To find which of 10 crystals of two elements reaches a longitudinal speed of sound of 5.5 km/s (within 0.2 km/s), I calculated candidates one after the other using PBEsol in VASP.

The mean atomic mass was already known for every candidate, as listed below.

| candidate | mean atomic mass (u) |
|---|---|
| PdP2 (Pa-3) | 56.12 |
| TeSe (C2) | 103.29 |
| ZnTe (P6_222) | 96.49 |
| SiPb (NiAs type) | 117.64 |
| BeO (P4_2/mnm) | 12.51 |
| Mg3As2 (P-3m1) | 44.55 |
| MoC (WC type) | 53.98 |
| ScTi (Pmma) | 46.41 |
| CdCu (P4/mmm) | 87.98 |
| Zr2Fe (I4/mcm) | 79.43 |

For crystals of two elements, previous results suggest that the mean atomic mass and the longitudinal speed of sound mostly move in opposite directions. Candidates with a higher mean atomic mass should therefore have a lower longitudinal speed of sound, and I chose on that basis. Starting with ZnTe, I got a longitudinal speed of sound of 3.8 km/s. With the result too low, Zr2Fe came next because of its lower mean atomic mass (79.43 u). It gave 4.9 km/s. Too low, so I picked PdP2, whose mean atomic mass of 56.12 u is lower. Its result was 6.9 km/s. Unfortunately, the search ended without finding it. What the results and the search rule point to is a mean atomic mass between 56.12 u and 79.43 u, and there is no untested candidate left in that range. The closest value was that of Zr2Fe, at 4.9 km/s.